## Matching a wanted mean nearest-neighbour distance within crystals that contain hydrogen

Among 13 crystals that contain hydrogen, one with a mean nearest-neighbour distance of 1.71 Å, within 0.02 Å, is sought. Candidates are calculated one at a time with PBE in GPAW.

Known mean atomic mass of the candidates:

```
candidate      structure  mean atomic mass (u)
AlH3               Fd-3m                   7.5
CaGaSnH             P3m1                  57.4
Na3AsP2H18         P-3m1                   9.3
ZrHfH4              C2/m                  45.6
LiAgH3               R3c                  23.6
BaHfH6              R-3m                  40.2
ZrHO        half-Heusler                  36.1
Mg2FeH6            Fm-3m                  12.3
SrH2            fluorite                  29.9
HfTiH4              R-3m                  38.4
K2PtH6             Fm-3m                  31.0
Mg4H5F3             Imm2                  13.3
CsPH2O4             P2_1                  28.7
```

In earlier results for crystals that contain hydrogen, the mean nearest-neighbour distance is mostly larger where the mean atomic mass is higher. Candidates are chosen accordingly.

The first candidate is ZrHO, with a mean nearest-neighbour distance of 2.17 Å. Too high. Next is Na3AsP2H18, whose mean atomic mass is lower at 9.3 u, giving 1.66 Å. By a straight line through the last two results, the target lies at a mean atomic mass of about 11.9 u. Mg2FeH6 (12.3 u) is nearest and yields 1.72 Å. With the result inside the tolerance of the target, this crystal is the one sought. The search took three runs.